The aim is to find the pressure at which Ag (fcc) has a volume per atom of 17.038 Å³ (tolerance 0.030 Å³). Calculations were run with r2SCAN in the unnamed plane-wave code. The available settings are limited to 0, 1.5, 3 and 4.5 GPa.

A first calculation at 3 GPa returns 16.808 Å³. The value so far is too low. Since pressure lowers the volume per atom, the next run used 1.5 GPa, which gave 17.033 Å³. That lies close enough to 17.038 Å³, and the search stops after two runs.